**Finding the biaxial strain in the (10-10) plane that gives CsPt2Se3 (R-3m) a chosen mean nearest-neighbour distance**

At which biaxial strain in the (10-10) plane does the mean nearest-neighbour distance of CsPt2Se3 (R-3m) reach 2.620 Å, within 0.001 Å? Calculations with LDA in VASP 6.6.1 answer this. Calculations are available only at the following settings: -1, 0, +1 and +2 %.

Our starting point is 0 %, which gives 2.614 Å.

The value so far is too low. Since stretching a crystal usually moves its atoms apart, the next setting should lie on the side this indicates, so we try +1 %. It gives 2.617 Å.

From a straight line through the two most recent results, the target lies at about +2.0 %. So the next run is at +2 %, the nearest available setting. It gives 2.620 Å.

With this, the target of 2.620 Å is met within the tolerance, and the search is complete.

The table below lists all of these runs in the order in which they were made.

```
strain (%)  mean nearest-neighbour distance (Å)
0                                         2.614
1                                         2.617
2                                         2.620
```